The task is to find the strain along [010] under uniaxial stress that brings the volume per atom of W2MoSi5Ge (Cm) to 13.84 Å³, within 0.01 Å³. Each run is a calculation with PBE in VASP. Calculations are available only at the following settings: -3, -2, -1 and 0 %.

The first setting is 0 %. It gives 13.94 Å³. So far the result is too high. It is known that stretching a crystal usually gives it more volume. The search therefore moves to -2 %. The value there is 13.75 Å³.

A straight line through the two latest results suggests about -1.1 %. Since -1 % is the nearest setting, we run there. It gives 13.84 Å³. The target of 13.84 Å³ is thus met. The search required three runs.